At what share of Hg replaced by Zn does the density of MgCdHg2Te4 (Pmm2) reach 6.0 g/cm³, within 0.1 g/cm³? Calculations with PBEsol in SIESTA answer this. For this search, the available settings are 0, 25, 50, 75 and 100 %. Values in between cannot be calculated.

The search begins at 0 %, with a result of 6.3 g/cm³. The first run used the setting at one end of the range. Its result was too high. Only settings on one side remain, so 50 % comes next. It gives 5.8 g/cm³.

Next comes a linear estimate. The last two runs point to about 30 %. At 25 %, the closest setting, the result is 6.0 g/cm³. Close enough. The target of 6.0 g/cm³ is reached, and the search ends after three runs.